## Target Young's modulus of HgTe (zinc blende): scan over share of Hg replaced by Be

The question was at which share of Hg replaced by Be the Young's modulus of HgTe (zinc blende) would come to 39.58 GPa, with a tolerance of 4.00 GPa. Calculations with PET-OMAD-S in UPET were used to answer it. The available settings were 0, 25, 75 and 100 %, and no runs were made at other values.

Starting at 100 %, the calculation returned 94.58 GPa. The first result, obtained at the end of the available range, was too high. Only one direction was left to search, and 25 % was tried next. It gave 41.73 GPa. That result was close enough to 39.58 GPa, so the search stopped after two runs.